This search looks for the biaxial strain in the (001) plane that brings the mean nearest-neighbour distance of ZrH (P4_2/mmc) to 2.048 Å. A deviation of up to 0.001 Å is accepted. All runs use rSCAN in VASP 6.6.1. Calculations could be carried out at -0.8, 0, +0.8 and +1.6 % and at no other settings.

Run one is at 0 %, with a result of 2.043 Å. The value obtained so far is too low. Since stretching a crystal usually moves its atoms apart, the search moves to +1.6 %. This run gives 2.053 Å. A linear estimate from the last two points puts the target near +0.80 %. We run at +0.8 %, the closest setting available. The result is 2.048 Å. The result falls within the tolerance. In total, the search took three runs.

The table below lists all runs described above, in the order in which they were made.

| strain (%) | mean nearest-neighbour distance (Å) |
|---|---|
| 0 | 2.043 |
| 1.6 | 2.053 |
| 0.8 | 2.048 |